To find the biaxial strain in the (001) plane that gives FePt3 (Cmmm) a Fermi velocity of 3.701 ×10⁵ m/s within 0.007 ×10⁵ m/s, I ran PBEsol calculations in Quantum ESPRESSO. The available settings for runs are 0, +1.5, +3 and +4.5 %, and no others.

I started at +1.5 %, which gives 3.838 ×10⁵ m/s. That is too high, and one run does not show which way to go, so the second run is at 0 %. It gives 3.845 ×10⁵ m/s.

Since that step went the wrong way, the next setting is +3 %, on the other side, giving 3.778 ×10⁵ m/s. Since the last step helped but not enough, the next setting is +4.5 %, which gives 3.704 ×10⁵ m/s. That is close enough to 3.701 ×10⁵ m/s, so no further runs are needed.